Screening crystals that contain indium for a target maximum zone-centre phonon frequency without LO shift

Among 12 crystals that contain indium, we seek one whose maximum zone-centre phonon frequency without LO shift equals 202.31 cm⁻¹ within 20.00 cm⁻¹, evaluating the candidates one after another with PBE in GPAW.

For each candidate, the bulk modulus has already been calculated, and these values are collected in the following table.

```
candidate   structure  bulk modulus (GPa)
InCuTe2         P-4m2                43.6
InN         rock salt               161.2
AlInAs2         P-4m2                58.2
GaInBiAs         Pmm2                42.0
AlGaIn2Sb4      P-42m                42.4
In2BP3          I-4m2                78.9
Ba2InAgO4      P4/mmm                77.7
In2AsP            R3m                54.7
In2BAsP2         Imm2                72.9
LiIn4Cu          I422                45.7
InAs         wurtzite                49.5
In3SbAsP         Imm2                45.9
```

The choice of candidates was guided by earlier results for crystals that contain indium, in which a higher bulk modulus mostly came with a higher maximum zone-centre phonon frequency without LO shift.

The first candidate is In3SbAsP, whose maximum zone-centre phonon frequency without LO shift comes out as 273.18 cm⁻¹. With the result too high, the search moves to GaInBiAs, whose bulk modulus of 42.0 GPa is lower, and obtains 203.57 cm⁻¹. This crystal therefore meets the target of 202.31 cm⁻¹, which completes the search after two runs.